mBJ calculations in VASP, one candidate at a time, are used to find which of 8 crystals of space group I-4m2 has a minimum direct gap of 2.785 eV to within 0.030 eV. The crystal structures had been relaxed with r2SCAN before these calculations.

The mean atomic mass is already known for every candidate:

| candidate | mean atomic mass (u) |
|---|---|
| ZnCd4Se5 | 91 |
| Zn2CdSeS2 | 64 |
| La2H2C | 58 |
| KScAg4O4 | 58 |
| Y2H2C | 38 |
| CaMgNCl | 28 |
| CaMgNF | 24 |
| Sc2AsPO8 | 27 |

The choice of candidates follows a trend seen earlier for crystals of space group I-4m2. Those with a higher mean atomic mass mostly have a smaller minimum direct gap. Starting with Sc2AsPO8: 5.583 eV. Too high, so a crystal with a higher mean atomic mass is next: Zn2CdSeS2 (mean atomic mass 64 u). It gives 2.784 eV. This crystal meets the target within the tolerance. The search stops here.